Our aim was to find a candidate among 10 crystals of space group P-4m2 with a Debye temperature within 10.00 K of 393.69 K. The calculations were done one crystal at a time in UPET with PET-OMAD-S. Earlier calculations give us the volume per atom of each candidate, listed in the following table.

| candidate | volume per atom (Å³) |
|---|---|
| LiIn3As2Se2 | 27.0 |
| Al2AsN | 15.7 |
| Li3MgAl4 | 16.7 |
| GaAl3As4 | 22.9 |
| Al2PN | 14.8 |
| Li2MgZnAs2 | 18.2 |
| Ga2PN | 15.4 |
| MgZnS2 | 20.8 |
| CuAgI2 | 29.9 |
| In2PN | 20.0 |

Our choice was guided by earlier results for crystals of space group P-4m2, where those with a larger volume per atom mostly have a lower Debye temperature.

For In2PN, our first candidate, we get a Debye temperature of 322.05 K.

That falls short of the target. Moving to a smaller volume per atom, we tried Li2MgZnAs2 at 18.2 Å³, which gives 388.81 K.

This matches 393.69 K within the tolerance, so the search is over.